Using CHGNet 0.3.0 in the chgnet package, we calculate the mean nearest-neighbour distance of NiPtSi2 (Pmc2_1) at several settings of the biaxial strain in the (010) plane, looking for the one that gives 2.3580 Å within 0.0007 Å. Runs are available at 0, +0.8, +1.6 and +2.4 % and at no other settings.

The first run, at +0.8 %, gives 2.3631 Å. Since the value is too high and one run gives no direction, we probe at 0 %. This gives 2.3658 Å.

The straight line through our last two points crosses the target near +2.31 %. Running at +2.4 %, the closest setting, gives 2.3522 Å. Drawing a straight line through the last two results, we expect the target near +1.38 %. We run at +1.6 %, the closest setting we can use, and get 2.3580 Å. This is within the tolerance of the target, so the search ends here after four runs.

To close this part, the following table gathers all the runs in the order they were carried out.

```
strain (%)  mean nearest-neighbour distance (Å)
0.8                                      2.3631
0                                        2.3658
2.4                                      2.3522
1.6                                      2.3580
```